Co2Sn3Pb (Fmm2): which pressure gives a lattice parameter b of 8.864 Å, to within 0.008 Å? Calculations with PBEsol in the unnamed code should answer this. Possible settings for the runs: 0, 2, 4, 6 and 8 GPa only.

At 2 GPa the result is 8.977 Å.

As the value is too high and pressure usually shortens the lattice parameters, the search moves to 6 GPa. This gives 8.881 Å.

Moving on in the same direction to 8 GPa, since the last step fell short, gives 8.839 Å.

Between 6 GPa and 8 GPa there is no further setting, and the target of 8.864 Å sits between them. Neither result is within tolerance. Nearest: 6 GPa, giving 8.881 Å. Interpolating linearly gives about 6.8 GPa.